Using optB88-vdW in CP2K 2026.2, we calculate the volume per atom of 9 crystals of space group P3m1 one by one until we find a value within 0.600 Å³ of 21.884 Å³.

The table below gives the known mean atomic mass of each candidate.

| candidate | mean atomic mass (u) |
|---|---|
| GaIn5As5N | 86.04 |
| YAlInN3 | 45.45 |
| Mo2Te3S | 101.13 |
| AlGaBi2 | 128.67 |
| TaNbTe2S2 | 98.86 |
| Mo2SeS3 | 61.18 |
| CdSiN2 | 42.13 |
| GaInAsN | 68.37 |
| Ge5Se7S3 | 67.48 |

Earlier results for crystals of space group P3m1 show that those with a higher mean atomic mass mostly have a larger volume per atom. We use this to guide the choice of the next candidate. Starting with GaIn5As5N, we obtain 27.015 Å³. Too high. We move to a crystal with a lower mean atomic mass, namely Mo2SeS3 (61.18 u), which gives 18.964 Å³. The last two results, joined by a straight line, indicate a mean atomic mass of about 70.20 u. The next candidate is therefore GaInAsN, whose mean atomic mass of 68.37 u is closest, and the calculation gives 20.062 Å³. The search ends without a result. Its guiding rule points to a mean atomic mass in the range 68.37 u to 86.04 u, but the list of untried candidates contains nothing in that range. For reference, the closest value obtained was 20.062 Å³, for GaInAsN.